### Finding the pressure that gives NaCNO (R3m) a chosen density

Which pressure gives NaCNO (R3m) a density of 2.096 g/cm³, within 0.030 g/cm³? To find out, we calculate the density with r2SCAN+rVV10 in VASP at several settings. The choice is restricted to 0, 2.5, 5, 7.5 and 10 GPa, since these are the only settings at which a run can be made.

Starting at 0 GPa, we find 2.018 g/cm³.

So far the value is too low. Physics gives a clear hint here: pressure raises the density. Following that hint, we move to 2.5 GPa and obtain 2.159 g/cm³. The target of 2.096 g/cm³ lies between the results for 0 GPa and 2.5 GPa, two neighbouring settings, but neither result is within the tolerance. The closer of the two is 2.5 GPa, with 2.159 g/cm³. A straight line between the two results reaches the target at about 1.4 GPa.